Solution: choosing the biaxial strain in the (0001) plane that gives Sb2TeSe2 (R3m) its wanted maximum zone-centre phonon frequency without LO shift

For Sb2TeSe2 (R3m), find the biaxial strain in the (0001) plane at which the maximum zone-centre phonon frequency without LO shift comes to 192.6 cm⁻¹ within 0.8 cm⁻¹. Each run is a calculation with PBE+D3(BJ) in VASP. The setting must be one of -2, -1, 0, +1 and +2 %, as no other runs are possible.

The first run, at 0 %, gives 190.8 cm⁻¹. That is too low, and one run alone does not show which way to go, so a second run is made at −2 %. It gives 198.5 cm⁻¹. With the target between the results at −2 % and 0 %, a setting in between, −1 %, gives 194.6 cm⁻¹. As the target of 192.6 cm⁻¹ sits between the results of the neighbouring settings −1 % and 0 % and neither is within the tolerance, no setting fits. 0 % is the closer of the two, at 190.8 cm⁻¹. Drawing a straight line between the two results, the target would be met at about −0.5 %.